### Tuning the uniaxial stress of SrTiO3 (cubic perovskite) by strain along [110] under uniaxial stress

For SrTiO3 (cubic perovskite), the strain along [110] under uniaxial stress is sought at which the uniaxial stress equals −6.852 GPa to within 0.600 GPa. The runs are done with MACE-MPA-0 in MACE. Runs are available only at -2.4, -1.2, +1.2 and +2.4 %.

Starting at +1.2 % gives a value of 3.167 GPa. So far the value was too high. The next setting, −1.2 %, lies on the side indicated by the fact that more stretching needs more tensile stress. Its result was −3.312 GPa.

A linear estimate points to roughly −2.5 %, so the next run is at the nearest setting, −2.4 %. It gives −6.741 GPa. The target of −6.852 GPa is met within the tolerance, and the search is complete.

The complete sequence of runs is given in the following table.

```
strain (%),uniaxial stress (GPa)
1.2,3.167
-1.2,-3.312
-2.4,-6.741
```